**Search over biaxial strain in the (0001) plane for a chosen volume per atom of ZnGeN2 (R-3m)**

For ZnGeN2 (R-3m) I look for the biaxial strain in the (0001) plane that brings the volume per atom to 9.65 Å³, give or take 0.04 Å³, using PET-OMat-S in UPET 0.3.1. Runs are possible at -2.4, -1.2, 0, +1.2 and +2.4 % only, so I have to work with those points.

Starting point: 0 %, giving 9.85 Å³. The last result is too high, and stretching a crystal usually gives it more volume. I therefore chose -2.4 % as the next setting. Result: 9.47 Å³.

A straight line through the last two runs reaches the target at about -1.3 %. The nearest available setting is -1.2 %, which gives 9.66 Å³. Close enough to 9.65 Å³. I stop the search after three runs.

Below is each run from the steps above, kept in the order I carried them out.

```
strain (%)  volume per atom (Å³)
0                           9.85
-2.4                        9.47
-1.2                        9.66
```